Among 12 crystals of space group P3m1 that contain ruthenium, we look for one with a c-axis Drude plasma energy of 4.293 eV ± 0.100 eV. Candidates are calculated one by one with PBEsol in the unnamed code.

From earlier calculations, the candidates have the following Fermi velocities:

| candidate | mean Fermi velocity (×10⁵ m/s) |
|---|---|
| HfRuN | 3.72 |
| RuMoSiC | 2.26 |
| AlCuIrRu | 3.76 |
| NiRhRu2 | 3.41 |
| RuWN2 | 3.73 |
| AlNiRu | 2.42 |
| CuPtIrRu | 4.14 |
| AgRh2Ru | 3.01 |
| Cu2AgRu | 4.20 |
| CuAgIrRu | 4.73 |
| NiCuRu | 3.08 |
| TiAgIrRu | 2.54 |

In earlier results on crystals of space group P3m1 that contain ruthenium, the c-axis Drude plasma energy was mostly higher for those with a higher Fermi velocity. This trend guides the choice.

We begin with AlNiRu. Its c-axis Drude plasma energy comes out as 3.572 eV. Since the value falls short of the target, we pick AgRh2Ru, with a higher Fermi velocity of 3.01 ×10⁵ m/s. Its result is 4.348 eV. That matches the target of 4.293 eV, and the search among the crystals stops here.